Using PBEsol in CP2K, we search for the shear strain between [11-20] and [1-100] at which the mean nearest-neighbour distance of TaC (WC type) equals 2.2445 Å within 0.0005 Å. Keep in mind that runs exist for 0, +1.12, +2.25 and +3.38 % only.

Our first run is at 0 %. The result is 2.2544 Å.

With +2.25 %, the next run gives 2.2478 Å. This is the only direction left, because the first run used the last setting at one end of the range and its value was too high.

A linear estimate based on the last two runs points to about +3.4 %. We take the nearest available setting, +3.38 %, which gives 2.2446 Å.

This is within the tolerance, so the search ends here.

All runs so far are summarised below, listed in the order in which they were made.

| strain (%) | mean nearest-neighbour distance (Å) |
|---|---|
| 0 | 2.2544 |
| 2.25 | 2.2478 |
| 3.38 | 2.2446 |